To determine which of 15 crystals of four elements has a volume per atom of 12.04 Å³ (tolerance 0.70 Å³), successive r2SCAN calculations were performed in VASP 6.6.1, one candidate at a time.

For each candidate the mean atomic mass is already available, and the values are listed below.

| candidate | mean atomic mass (u) |
|---|---|
| Ba2ScNbO6 (Pmm2) | 50.9 |
| Mg3Zn2CdO6 (Pm) | 34.3 |
| Ti2NbCN2 (Amm2) | 38.1 |
| NbW2CN2 (P-6m2) | 83.4 |
| MnFeCo2Ni4 (Pmm2) | 57.9 |
| K2TaBiO6 (Amm2) | 56.4 |
| Zr2Ti2Si5Ge3 (C2) | 53.0 |
| Cd2Si2Sb3As (C2) | 90.1 |
| SiGe2SnO8 (C2/m) | 35.0 |
| SrGe2PbO6 (Fm-3m) | 53.6 |
| Ca2ScRuO6 (C2/m) | 32.2 |
| Na3Ti2CoO6 (C2/m) | 26.6 |
| Zn3Cd3Te4S2 (Pm) | 92.3 |
| BaFe2AsP (I4mm) | 71.0 |
| Ba3NbSn2O9 (P-3m1) | 59.1 |

Among crystals of four elements, earlier results show that a higher mean atomic mass generally goes with a larger volume per atom. This trend guided the choice of candidates. The first candidate, Cd2Si2Sb3As, gave a volume per atom of 28.69 Å³. To lower the value, a candidate with a lower mean atomic mass was selected. Ca2ScRuO6, with 32.2 u, gave 12.02 Å³. This crystal thus satisfies the target of 12.04 Å³ and concludes the search.